The question is which of 11 films that contain oxygen has an ionisation energy of 5.600 eV, within 0.100 eV. We calculate the ionisation energy with r2SCAN in VASP 6.6.1, one candidate at a time.

The table below lists the mean nearest-neighbour distance for every candidate, taken from earlier calculations.

| candidate | crystal structure | film | mean nearest-neighbour distance (Å) |
|---|---|---|---|
| Sr2PdO3(010) | Immm | 8.0 Å | 2.169 |
| ScTaO4(001) | P2_1 | 15.4 Å | 2.000 |
| Zn3SO2(110) | Cmc2_1 | 5.1 Å | 1.970 |
| LaLuO3(11-20) | P3m1 | 7.5 Å | 2.190 |
| Ba2MgSO6(110) | Fm-3m | 11.0 Å | 1.944 |
| CaTiO3(001) | Pnma | 8.0 Å | 1.969 |
| YOF(100) | P4/nmm | 9.5 Å | 2.241 |
| HfSiO4(010) | Cmmm | 16.4 Å | 1.842 |
| Na3In2CoO6(010) | C2/m | 4.7 Å | 2.069 |
| CaAl2O4(010) | P2_1/m | 7.5 Å | 1.931 |
| V2O5(010) | Pmmn | 11.7 Å | 1.698 |

So for films that contain oxygen, the earlier results suggest a rule: when the mean nearest-neighbour distance is larger, the ionisation energy is mostly lower. We use that to pick candidates.

First we calculate LaLuO3(11-20). The result is 4.296 eV. We're under the target, so the next candidate should have a smaller mean nearest-neighbour distance. ScTaO4(001) has 2.000 Å, and it comes out at 4.615 eV. Since that's too low, we look for a smaller mean nearest-neighbour distance. For HfSiO4(010) the mean nearest-neighbour distance is 1.842 Å, and the result is 7.318 eV. A straight line through the last two results puts the target at a mean nearest-neighbour distance of about 1.942 Å. Of the crystals left, Ba2MgSO6(110) comes nearest with 1.944 Å, and it gives 5.165 eV. A linear estimate from the last two results points to a mean nearest-neighbour distance of roughly 1.923 Å. So we take CaAl2O4(010), whose mean nearest-neighbour distance is 1.931 Å, and get 5.594 eV. This is close enough to the target of 5.600 eV, so the search can stop with this crystal.